For B4AsP2N (Amm2), we look for the pressure that gives a lattice parameter c of 8.604 Å (within 0.009 Å). Calculations with AM05 in VASP 6.6.1 will tell us. Our choice is limited to 0, 4, 8 and 12 GPa. Any other setting is outside what we can compute.

The first run is at 0 GPa. It gives 8.774 Å. We are too high at the moment. Recall that pressure usually shortens the lattice parameters. This points us to 4 GPa, which gives 8.711 Å.

Fit a straight line to the last two points. The target falls at roughly 10.8 GPa. So we run at 12 GPa, the nearest setting. We get 8.601 Å. That is within the tolerance, so the search ends.